Working out the share of Nb replaced by W needed for a given formation energy in HfNb3O8 (Pmmm)

The question was at which share of Nb replaced by W the formation energy of HfNb3O8 (Pmmm) would reach −2.45 eV/atom, within 0.03 eV/atom, and we answered it with PBEsol calculations in VASP. Only the settings 0, 33.3, 66.7 and 100 % are admissible for the calculations.

We started at 100 % and got −2.24 eV/atom. That first run, at the outermost setting, gave a value that was too high. Nothing lay past it, so we went the other way to 33.3 %, and the result was −2.64 eV/atom. We drew a straight line through the last two points, which hit the target near 65 %. We ran at 66.7 %, the closest setting we had, and got −2.43 eV/atom. That was within the tolerance, so we stopped there.